## Screening of films with (001) faces that contain oxygen by electron affinity

Among 8 films with (001) faces that contain oxygen, a crystal with an electron affinity of 4.248 eV, to within 0.100 eV, was sought. Candidates were calculated one after another with HSE06, using the unnamed code. The calculations used structures that had previously been relaxed with PBEsol. For each candidate, the band gap obtained in earlier calculations is listed in the table that follows.

| candidate | crystal structure | film | band gap (eV) |
|---|---|---|---|
| ZrTiO4(001) | P2/c | 5.1 Å | 4.2 |
| Ti2SeO3(001) | – | 9 Å, Se at the surface | 2.7 |
| TiO2(001) | I4_1/amd | 11.9 Å | 2.8 |
| Ba2CuP2O8(001) | – | 13 Å, O at the surface | 3.7 |
| La5Bi5S2O18(001) | – | 10 Å, S at the surface | 1.2 |
| Ba2CuP2S2O6(001) | – | 13 Å, S at the surface | 1.3 |
| MgTaNbO6(001) | P-42_1m | 9.2 Å | 3.3 |
| LuGaO3(001) | C2/m | 6.0 Å | 3.6 |

The choice of candidates was guided by earlier results for films with (001) faces that contain oxygen, in which the electron affinity was mostly smaller where the band gap was larger.

ZrTiO4(001) was calculated first, and its electron affinity was found to be 2.675 eV. To raise the result, a candidate with a smaller band gap was selected, namely Ti2SeO3(001) (2.7 eV). It gave 4.625 eV. A linear estimate based on the last two results gave a band gap of about 3.0 eV. The candidate TiO2(001), with 2.8 eV, was closest and resulted in 4.287 eV. This result identified the crystal that had been sought, after three runs.